For NbC (rock salt), the share of Nb replaced by Ta is sought at which its volume per atom comes to 11.338 Å³, within 0.020 Å³, by means of r2SCAN calculations performed with VASP. Calculations are available only at 0, 25, 50, 75 and 100 %, so the answer can be given only in terms of these settings.

The first run, at 50 %, gives 11.299 Å³. Since the result is too low and the direction of change is not yet known, a second run is carried out at 75 %, which yields 11.225 Å³. The change took the result further from the target, so the next calculation is made on the other side, at 25 %, and returns 11.375 Å³. The search ends without a setting that meets the tolerance. The target of 11.338 Å³ lies between the results at the neighbouring settings 25 % and 50 %, yet neither comes close enough, the nearer being 25 % with 11.375 Å³. A straight line between the two results would reach the target at about 37 %.